This search fixes the biaxial strain in the (010) plane for which Zn2SiGeP4 (Pc) reaches a density of 3.705 g/cm³, give or take 0.010 g/cm³. Calculations: PET-OMat-S+D3(BJ), UPET 0.3.1. We can run the calculations only at 0, +1.2, +2.4 and +3.6 %.

At 0 % the calculation returns 3.841 g/cm³. So far the value is too high, and stretching a crystal usually lowers its density. This points to +2.4 % as the next setting. It gives 3.712 g/cm³. The result falls within the tolerance, and the search ends.